Search among crystals of space group R3m that contain sulfur for a target bulk modulus

Among 12 crystals of space group R3m that contain sulfur, one with a bulk modulus of 72.78 GPa (tolerance 1.00 GPa) is sought. Each candidate is calculated in turn at the PET-OMAD-S level in UPET 0.3.1.

Values of volume per atom for each candidate, from earlier calculations, are listed below.

```
candidate    volume per atom (Å³)
Mg3Zn4HgS8                   21.1
Zn2Cd3Se2S3                  23.8
PtSn3SeS7                    22.8
ScNbCS                       13.9
NbAu3SeS3                    25.8
CdPb3Se3S                    26.1
MgCd3Te2S2                   28.8
GeSnTeS                      25.1
ZnInPS                       22.6
Be3CdSe3S                    18.7
Mg4CdS5                      23.0
Ga4CdBi4S                    30.3
```

For crystals of space group R3m that contain sulfur, earlier results indicate that a larger volume per atom mostly goes with a lower bulk modulus. The next candidate is chosen on this basis.

1. Starting with CdPb3Se3S, the result is 54.33 GPa.
2. Since the value is below the target, Zn2Cd3Se2S3 is chosen next for its smaller volume per atom of 23.8 Å³. It yields 60.64 GPa.
3. A linear estimate from the last two results gives a volume per atom of roughly 19.4 Å³. The closest remaining candidate is Be3CdSe3S (18.7 Å³), with a result of 72.24 GPa.

The result matches the target, which identifies this crystal as the one sought and ends the search.